Target: a minimum direct gap of 0.334 eV for Cu5Ag3O4 (Cm), within 0.002 eV. Setting varied: biaxial strain in the (001) plane. Method: PBEsol in GPAW. The data set covers -1.5, 0, +1.5 and +3 % and no other settings.

We start at +3 %. This gives 0.246 eV.

At the end setting of the first run, the value was too low. So the search can only move one way. 0 % comes next, with a result of 0.335 eV.

This is within the tolerance. The search ends here.